The aim is to locate the pressure for which the mean nearest-neighbour distance of SiSn2C (R3m) comes to 2.131 Å within 0.002 Å, using r2SCAN+rVV10 in VASP. Only 0, 2, 4 and 6 GPa are available as settings for the runs.

The first run, at 6 GPa, gives 2.112 Å. Because pressure usually brings the atoms closer together, a result that is too low points toward 4 GPa. Running that setting gives 2.121 Å. Drawing a straight line through the two most recent points puts the target near 1.8 GPa, so the next run is at 2 GPa, the closest setting available, and it yields 2.131 Å. With 2.131 Å at 2 GPa, the target of 2.131 Å is reached within tolerance, which took three runs.